This search covers 8 crystals with the cubic perovskite structure. The target is an electronic permittivity of 2.662, with a tolerance of 0.200, and I calculate the candidates singly with PBE in VASP 6.6.1.

The table below gives the minimum direct gap of each candidate, as known from earlier calculations.

| candidate | minimum direct gap (eV) |
|---|---|
| HfSnO3 | 1.79 |
| SrSnO3 | 1.77 |
| RbTaO3 | 2.49 |
| BaZrO3 | 3.40 |
| CsCdF3 | 4.13 |
| CaSnO3 | 2.33 |
| MgTlH3 | 3.12 |
| CsCaCl3 | 5.55 |

For crystals with the cubic perovskite structure, the electronic permittivity is mostly lower where the minimum direct gap is larger, according to earlier results. This guided my choice.

I started with MgTlH3. Its electronic permittivity comes out as 7.027.

The value is above the target. I therefore chose CsCaCl3, with its larger minimum direct gap of 5.55 eV, and got 2.701.

This is the crystal I was looking for, so the search ends after two runs.